Using UPET with PET-OMat-S, we calculate the Young's modulus of 14 crystals of space group Imm2 that contain sulfur one by one until one comes to 77.2 GPa, within 2.0 GPa.

The table lists the volume per atom for each candidate, taken from earlier calculations.

```
candidate   volume per atom (Å³)
BeCd2Se2S                   23.8
MgCd2Te2S                   31.7
Al2Se2S                     25.2
ZnCd2Hg2S5                  25.2
ZrHfS                       19.9
ZnCd3SeS3                   25.4
Zn3TeSeS                    24.3
Zn3Cd2TeS4                  24.2
Cu2GeTeS2                   21.3
Hg5TeSe3S                   31.2
Hg7SeS6                     27.5
MgCd2Se2S                   27.5
Mg3TeSeS                    27.9
Cd2HgSeS2                   27.6
```

In earlier results for crystals of space group Imm2 that contain sulfur, the volume per atom and the Young's modulus mostly moved in opposite directions, with a larger volume per atom matching a lower Young's modulus. This informs which candidate comes next.

1. The calculation for Al2Se2S, the first candidate, yields a Young's modulus of 41.2 GPa.
2. Too low. The next choice is Cu2GeTeS2, whose volume per atom of 21.3 Å³ is smaller, and its result is 78.2 GPa.

With this, the crystal that was looked for is found.